The pressure is to be found at which MgZn2SnO4 (C2/m) has a density of 6.0 g/cm³, within 0.1 g/cm³. Calculations are done with SevenNet-0 in SevenNet 0.13.0. The available settings are limited to 0, 4, 8 and 12 GPa.

A first run at 0 GPa gives 5.8 g/cm³. So far the result is too low. It is known that pressure raises the density. The next setting was therefore 4 GPa, which gave 6.0 g/cm³. This is within the tolerance of the target, and the search ends.